For CuSbBr4 (P2/m), we look for the pressure at which the minimum direct gap comes to 1.00 eV, within 0.01 eV. Each run is a calculation with LDA in GPAW 26.7.0. Calculations are available only at the following settings: 0, 1, 2 and 4 GPa.

The search begins at 0 GPa, where the result is 0.79 eV. Since the first run already sat at one end of the range of settings and its value was too low, the remaining candidates all lie on one side of it. Of these, 1 GPa comes next, and it gives 0.87 eV. If we draw a straight line through the last two results, it meets the target near 2.6 GPa. We run at 2 GPa, the closest setting available, and obtain 0.94 eV. We are closer now, though not yet there, so we go on in the same direction to 4 GPa. This gives 1.00 eV. This is within the tolerance of the target, so the search ends here.